Search among 11 crystals that contain lead for a formation energy of -0.93 eV/atom within 0.04 eV/atom, calculating one candidate at a time with MACE-MPA-0 in MACE 0.3.16. The table gives the volume per atom of each candidate, taken from earlier calculations.

```
candidate               volume per atom (Å³)
CdPb6Te5Se2 (R3m)                      43.46
Pb5Te4Se (R-3m)                        34.33
CdPbTeSe (P3m1)                        37.96
Ge3Pb4C (Amm2)                         28.40
ZnPb3 (P6_3/mmc)                       28.55
AuPbO2 (P6_3/mmc)                      18.93
Ba2CaTi4PbO12 (I4/mmm)                 12.64
PbO2 (Pa-3)                            13.58
Pb5Te2Se3 (C2/m)                       32.30
CdPbTe2 (R-3m)                         31.88
Pb5Se4S (I4/mmm)                       29.66
```

The choice is guided by earlier results for crystals that contain lead: where the volume per atom is larger, the formation energy is mostly higher.

The first candidate, Pb5Se4S, gives -0.57 eV/atom. The result is too high, so Ge3Pb4C follows, its volume per atom smaller at 28.40 Å³. Result 0.59 eV/atom. Against the rule of thumb, Ge3Pb4C lies further from the target. Volume per atom is not the whole story. Continuing. To bring the result down, Ba2CaTi4PbO12 was tried, having a smaller volume per atom of 12.64 Å³. It gives -3.03 eV/atom. The last two results, joined by a straight line, reach the target at a volume per atom of approximately 21.78 Å³. The next candidate is therefore AuPbO2 (18.93 Å³), giving -0.73 eV/atom. To bring the result down, PbO2 was tried, having a smaller volume per atom of 13.58 Å³. It gives -0.95 eV/atom. It is within tolerance, so this is the crystal sought.